## Matching a target formation energy of Ge2BiSb3Te8 (Cm) through adjustment of the share of Te replaced by Se

For Ge2BiSb3Te8 (Cm), the share of Te replaced by Se is to be found at which the formation energy equals -0.0804 eV/atom within 0.0040 eV/atom. To this end, a series of calculations is performed in the unnamed code with PBEsol. Runs were possible at 0, 37.5, 50, 75 and 100 % only, and the discussion below is confined to these settings.

The search begins at 100 %, where the result is -0.1982 eV/atom. An extreme setting was chosen for the first run, and the result falls short of the target. Consequently the search is confined to one side of the range. The next run, at 50 %, returns -0.0926 eV/atom. Although the change went the right way, it fell short of the target, so the setting is advanced to 37.5 %. The result there is -0.0819 eV/atom. With this result, the target of -0.0804 eV/atom is met within the tolerance, and the search concludes after three runs.